Calculations with MACE at the MACE-MPA-0 level are applied to 10 crystals that contain tin, one at a time, to find a crystal whose Young's modulus is 211.06 GPa within 5.00 GPa.

The volume per atom of each candidate is known from earlier calculations and is listed in the following table.

| candidate | structure | volume per atom (Å³) |
|---|---|---|
| RbKSn2O3 | R-3m | 24.5 |
| Si4GeSnC2 | Pm | 16.8 |
| BaSrTaSnO6 | P4/mmm | 14.5 |
| Si5Sn | P3m1 | 22.8 |
| CuSnO2 | P4/nmm | 16.5 |
| ZrTi3Pd4Sn4 | P-43m | 20.4 |
| SnSb2O6 | P-31m | 14.9 |
| GaIn10Sn | C2 | 26.7 |
| Ti5SnN8 | R-3m | 11.3 |
| Ga4CdSnO8 | F-43m | 12.3 |

Earlier results for crystals that contain tin show that those with a larger volume per atom mostly have a lower Young's modulus, and this trend guided the choice of candidates. Calculated first, CuSnO2 has a Young's modulus of 54.84 GPa. Too low a result leads next to Ti5SnN8, whose volume per atom of 11.3 Å³ is smaller, and the calculation gives 208.07 GPa. This value matches the target of 211.06 GPa within the tolerance, so this crystal is the one sought.